The aim here is to find the isotropic strain for which HfC (rock salt) has a volume per atom of 12.62 Å³, to within 0.08 Å³. Calculations were carried out with the unnamed plane-wave code at the PBEsol level. Runs are available at -3, -2.5, -2, -1.5, -1, -0.5, 0, +1, +1.5, +2, +2.5 and +3 % and at no other settings.

The first run, at -3 %, gives 11.16 Å³. The current value is too low. As a stretched lattice has more volume per atom, the appropriate next setting is -2 %, and this yields 11.50 Å³. A linear estimate based on the last two points places the target near +1.29 %. We therefore ran at +1.5 %, the closest setting available, and obtained 12.78 Å³. The last two values, joined by a straight line, point to about +1.06 %. Since +1 % is the closest available setting, it was used next and gives 12.59 Å³. With the target of 12.62 Å³ now matched within the tolerance, the search ends after four runs.